The target was an in-plane stress of 3.4 GPa for ZnCdSe2 (P6_3mc), within 0.4 GPa, reached by varying the biaxial strain in the (0001) plane. The calculations used Stillinger-Weber in LAMMPS 22 Jul 2025. Runs were possible only at -3, -1.5, +1.5 and +3 %.

The search started at -3 %, which gave -3.9 GPa.

It is known that more stretching needs more tensile stress. Because the current value was too low, -1.5 % was chosen next. It gave -2.0 GPa.

A linear estimate from the last two runs put the target near +2.8 %. The run at +3 %, the closest setting available, gave 3.6 GPa.

As this lay within the tolerance, the search stopped here, having used three runs.